Crystal selection by formation energy among crystals that contain manganese

The question is which of 11 crystals that contain manganese has a formation energy equal to -0.758 eV/atom to within 0.070 eV/atom. Candidates are calculated one after another with PBEsol, using SIESTA.

The following table gives the mean atomic mass of every candidate, which is available in advance.

```
candidate	structure	mean atomic mass (u)
MnCdTe2	R3m	106
MnCuS2	R-3m	46
Ti2MnAl2FePt2	P-4m2	81
TiMn2	P6_3/mmc	53
MnCoPtRu	P4mm	103
MnO2	I4_1/amd	29
MnBiS2Cl	C2/m	73
MnGaPt2	Heusler	129
ScMn3S4	R-3m	42
MnCoSb4	P2/m	100
MnCr2O4	spinel	32
```

Among crystals that contain manganese, a higher mean atomic mass has mostly gone with a higher formation energy in earlier results. The next candidate is chosen on this basis. For MnGaPt2, the first crystal calculated, the formation energy comes out as -0.472 eV/atom. Since the value exceeds the target, the search moves to a lower mean atomic mass. MnCdTe2, at 106 u, gives -0.071 eV/atom. The result for MnCdTe2 moved away from the target, contrary to the rule of thumb. Mean atomic mass therefore does not determine the outcome alone. The search continues. To lower the result, Ti2MnAl2FePt2 is chosen, whose mean atomic mass is lower (81 u). Its value is -0.724 eV/atom. The result agrees with the target of -0.758 eV/atom within the tolerance. This crystal is therefore the one sought, found after three runs.